**Setting the volume per atom of InP (zinc blende) through the strain along [111] under uniaxial stress**

The task is to find the strain along [111] under uniaxial stress at which InP (zinc blende) has a volume per atom of 25.33 Å³, within 0.01 Å³, using SCAN in VASP. Calculations are available only at the following settings: -1.5, -1, -0.5 and 0 %.

Starting at −0.5 %, the value comes out as 25.41 Å³.
The value so far is too high. Since stretching a crystal usually gives it more volume, the next run uses −1 %, which gives 25.33 Å³.
This is within the tolerance, which ends the search after two runs.